For Na8Ti3SnO12 (C2), we want a minimum direct gap of 3.596 eV (within 0.009 eV) and ask which pressure gives it. Calculations with r2SCAN+D3(BJ) in the unnamed code were used to find out. The structures we used were relaxed beforehand with a different method, PBEsol. Our choice was restricted to the settings we could actually run, which were 0, 2, 4 and 8 GPa.

The run at 0 GPa comes out at 3.494 eV. The value from the first run, at the extreme setting, was too low. With only one direction left to go, we moved on to 2 GPa. This run gave 3.548 eV.

Drawing a straight line through the last two results puts the target near 3.8 GPa, so we ran the closest available setting, 4 GPa, and got 3.597 eV. That lies within the tolerance of the target, so no more runs are needed.